For SrZnCdAs2 (P3m1), the biaxial strain in the (0001) plane is sought at which the band gap equals 0.452 eV within 0.010 eV. All runs use r2SCAN+D4 in the unnamed plane-wave code. Runs exist for 0, +1, +2 and +3 % only.

Starting at +3 % yields 0.245 eV.

Too low a value at the very first setting, which lies at one end of the range, leaves settings on one side only. Of these, +2 % is tried next and gives 0.353 eV.

A straight line through the last two runs reaches the target at about +1.1 %. The nearest available setting is +1 %, which gives 0.453 eV.

That result meets the target of 0.452 eV within the tolerance, so no further runs are needed.